The task is to pick, from 13 crystals of space group R3, the one whose density is 3.5 g/cm³ within 0.2 g/cm³. We work through the candidates one by one, using rev-vdW-DF2 in VASP.

Before starting, it helps to list what we already know: the mean atomic mass of every candidate.

```
candidate  mean atomic mass (u)
ScAlCl6                      36
PtMoSnSe6                    98
CrFeBr6                      73
TiPtMoSe6                    90
ZrPtMoSe6                    95
CrFeI3Br3                    91
MnGeCl6                      43
CrRuCl6                      46
ZrTiPtSe6                    90
CrSiSnO6                     33
VFeBr6                       73
NbSn2BiO6                    64
HfPtMoSe6                   105
```

For crystals of space group R3, earlier results suggest that a higher mean atomic mass usually goes with a higher density. This helps us decide which candidate to try. First up is HfPtMoSe6, for which we obtain 7.8 g/cm³. To bring the value down toward the target, we try MnGeCl6, with a lower mean atomic mass of 43 u. The result is 3.0 g/cm³. A linear estimate from the last two results suggests a mean atomic mass of about 49 u. Among the crystals still left, CrRuCl6 is nearest, at 46 u. Its result is 3.5 g/cm³. This is within the tolerance of the target, so this crystal is the one we were looking for.